Target: mean nearest-neighbour distance = 2.402 Å ± 0.030 Å. Candidates: 11 crystals of space group I4/mmm. Method: SevenNet-0 in SevenNet 0.13.0, one candidate per run.

The mean atomic mass of each candidate is already known and is listed below.

<table>
<tr><th>candidate</th><th>mean atomic mass (u)</th></tr>
<tr><td>CuAgSn</td><td>96.7</td></tr>
<tr><td>Mg4CuO5</td><td>24.1</td></tr>
<tr><td>LaFe2P2</td><td>62.5</td></tr>
<tr><td>Nd2NiO4</td><td>58.7</td></tr>
<tr><td>Ba3In2O5F2</td><td>63.3</td></tr>
<tr><td>Ba8P4H2O</td><td>82.7</td></tr>
<tr><td>SiO2</td><td>20.0</td></tr>
<tr><td>Sr4Ti3O10</td><td>38.5</td></tr>
<tr><td>Pb3Te2Se</td><td>159.3</td></tr>
<tr><td>LaCo2B2</td><td>55.7</td></tr>
<tr><td>Ni2PdPt</td><td>104.7</td></tr>
</table>

Rule from earlier results, limited to crystals of space group I4/mmm: a higher mean atomic mass mostly goes with a larger mean nearest-neighbour distance. This rule guides the choice.

Starting with SiO2, the calculated mean nearest-neighbour distance is 1.616 Å.

The result falls short of the target. The next candidate has a higher mean atomic mass: CuAgSn (96.7 u), giving 2.756 Å.

A linear estimate gives about 72.9 u for the mean atomic mass required. Among the candidates not yet calculated, Ba3In2O5F2 is closest at 63.3 u. Its result is 2.398 Å.

With this result the crystal matches the target of 2.402 Å within the tolerance, and the search stops.